Crystals that contain titanium screened for a given maximum atomic spin moment

A maximum atomic spin moment of 1.12 μB, within 0.10 μB, is looked for among 15 crystals that contain titanium. Candidates are calculated singly with PBEsol in CP2K. All structures had been relaxed beforehand, with PBE. The density of states near the Fermi level of each candidate, known from earlier calculations, is listed in the table below.

| candidate | DOS within 0.2 eV of the Fermi level (states/eV per atom) |
|---|---|
| La2TiMnO6 (P4/mmm) | 0.30 |
| Hf2Ti2VSi3 (Pm) | 0.67 |
| TiAl2Ni (Heusler) | 1.06 |
| TiTaO4 (Cmmm) | 0.51 |
| TiMnN (I-4m2) | 0.54 |
| TiTa2CrN4 (P3m1) | 0.53 |
| ZrTi2PbO6 (R32) | 0.46 |
| Sr2TiRuO6 (I4/m) | 0.27 |
| TiNbO4 (P-4m2) | 0.97 |
| LaTiO3 (P3m1) | 0.47 |
| TiVO4 (Cmmm) | 0.48 |
| Y2TiCoO6 (P4/mmm) | 0.16 |
| Ti3Ag (Cu3Au type) | 1.84 |
| Ti2NbPbO6 (R32) | 0.59 |
| ZrTiFe2H2 (Amm2) | 0.83 |

Earlier results for crystals that contain titanium show that those with a higher density of states near the Fermi level mostly have a smaller maximum atomic spin moment. This was used to guide the choice of candidates. For TiTaO4, the first candidate, a maximum atomic spin moment of 0.61 μB is calculated. Since the value is too low, a lower density of states near the Fermi level is looked for. La2TiMnO6 (0.30 states/eV per atom) is chosen and gives 3.36 μB. Following a straight line through the last two results, a density of states near the Fermi level of about 0.47 states/eV per atom should fit. LaTiO3, with 0.47 states/eV per atom, is the nearest remaining and gives 1.06 μB. Since the result lies within the tolerance of the target, the search among the crystals is ended here, after three runs.